Using GPAW with PBEsol, I went through 13 films that contain nitrogen one at a time to find one with an electron affinity of 2.94 eV, within 0.10 eV. The crystal structures were relaxed with r2SCAN beforehand.

Earlier calculations give the band gap of every candidate, listed below.

| candidate | crystal structure | film | band gap (eV) |
|---|---|---|---|
| CaCN2(11-20) | R-3m | 7.4 Å | 3.01 |
| B3P2N(100) | Imm2 | 7.5 Å | 0.84 |
| Si2GeN4(010) | P2_1/m | 7.4 Å | 0.97 |
| InAlN2(11-20) | P3m1 | 8.3 Å | 0.82 |
| In2AsN(100) | Pmn2_1 | 7.8 Å | 0.78 |
| AlN(001) | rock salt | 10.1 Å | 3.73 |
| Ga2AsN(11-20) | P3m1 | 7.1 Å | 0.66 |
| NaNO2(100) | Imm2 | 5.3 Å | 2.23 |
| NaTaN2(11-20) | R-3m | 6.2 Å | 1.48 |
| B4PN3(010) | Cm | 6.8 Å | 1.14 |
| TaNO(001) | C2/m | 19.2 Å | 1.62 |
| Si2N2O(010) | Cmc2_1 | 5.5 Å | 2.92 |
| LiSi2N3(110) | Cmc2_1 | 4.6 Å | 3.32 |

Among films that contain nitrogen, a larger band gap has mostly gone with a smaller electron affinity in earlier results, so the search uses that as a guide.

Starting with Si2GeN4(010), the calculated electron affinity is 4.69 eV. The result is above the target, so the next candidate should have a larger band gap. NaNO2(100) has 2.23 eV and comes out at 2.99 eV. That is the one. Finished after two runs.